The goal is a maximum gap near the Fermi level of 0.854 eV, within 0.070 eV. The candidates are 14 magnesium-doped crystals. We compute them one by one using PBE in the unnamed code.

First, the known values. Earlier calculations give each candidate's distance to the site's neighbours, as listed here.

```
candidate,crystal structure,defect,mean distance to neighbours (Å)
LiAuTe,Fddd,"Mg-doped, cell of 24 atoms",2.72
Ag3Br2Cl,P-3m1,"Mg-doped, cell of 24 atoms",2.67
Li2Mn3CdO8,R-3m,"Mg-doped, cell of 28 atoms",1.98
CdHg2Te3,C2,"Mg-doped, cell of 24 atoms",2.81
GaP,wurtzite,"Mg-doped, cell of 36 atoms",2.49
YSc3Al2N6,C2,"Mg-doped, cell of 36 atoms",2.30
AlInO3,P6_3/mmc,"Mg-doped, cell of 30 atoms",2.06
NaLaO2,I4_1/amd,"Mg-doped, cell of 32 atoms",2.08
In6AsP5,C222,"Mg-doped, cell of 24 atoms",2.56
Sc3InN4,Pmm2,"Mg-doped, +2% biaxial strain in the (001) plane, cell of 32 atoms",2.24
Al2InSb3,Cm,"Mg-doped, cell of 24 atoms",2.80
Ga2In3P5,R3m,"Mg-doped, cell of 30 atoms",2.51
MnZnS2,Cm,"Mg-doped, cell of 32 atoms",2.45
Na2O,antifluorite,"Mg-doped, cell of 48 atoms",2.10
```

Among magnesium-doped crystals, earlier results link the two properties. A larger distance to the site's neighbours mostly comes with a smaller maximum gap near the Fermi level. That guides the next choice.

We start with Mg-doped In6AsP5. The result is 0.423 eV.

The result is too low, so the next distance to the site's neighbours should be smaller. Mg-doped YSc3Al2N6 has 2.30 Å. It gives 0.839 eV.

This is close enough to 0.854 eV. So this crystal is the one we wanted.